## Selecting from crystals that contain bismuth by effective hole mass

We seek, among 10 crystals that contain bismuth, one with an effective hole mass of 1.470 mₑ (tolerance 0.050 mₑ). Candidates are calculated one by one with PBEsol in VASP. For reference, earlier calculations provide the band gap of every candidate:

```
candidate   structure  band gap (eV)
Bi4INO4          C2/m           0.32
GaInBi2O6          R3           1.63
Li9BiSb2         Immm           0.58
KLaTaBiO6        P4mm           1.51
Ca8BiAs3O2       Amm2           1.07
LiBiSe2          R-3m           0.90
Ta2BiPS4O4         Cm           2.09
KLaNbBiO6       F-43m           0.60
ScAlGaBiO6         R3           2.93
Cs3BiSbBr9       P3m1           2.08
```

Earlier results suggest that, for crystals that contain bismuth, a larger band gap usually comes with a larger effective hole mass, so we choose accordingly.

Starting with ScAlGaBiO6, the calculated effective hole mass is 1.610 mₑ. The result is too high, so a crystal with a smaller band gap comes next: Ta2BiPS4O4, with a band gap of 2.09 eV. It gives 1.571 mₑ. Too high, so Cs3BiSbBr9 is tried next, with its smaller band gap of 2.08 eV. Result: 1.052 mₑ. Conclusion: the search, which took three runs, did not turn up a suitable crystal. By the guiding rule and the values obtained, the band gap ought to lie between 2.08 eV and 2.09 eV. No untried candidate is in that range. The result nearest to it came from Ta2BiPS4O4, at 1.571 mₑ.